The question is at which share of S replaced by Te the band gap of GeSnS3 (P2_1/c) reaches 1.53 eV, within 0.01 eV. This can be answered with calculations using PBE0 in VASP 6.6.1. Before these calculations, the structures had been relaxed with a different method, rVV10. The set of settings is fixed at 0, 16.7, 50, 75 and 100 %, and runs outside that set are not possible.

The first run, at 100 %, gives 1.32 eV. At an end of the range, the first value was too low. There is nothing further out to try, so the search steps inward to 75 %, where the value is 1.49 eV. Still short of the target, though moving the right way, so I continued to 50 %, which gives 1.52 eV. That counts as a match for the target, and the search is finished after three runs.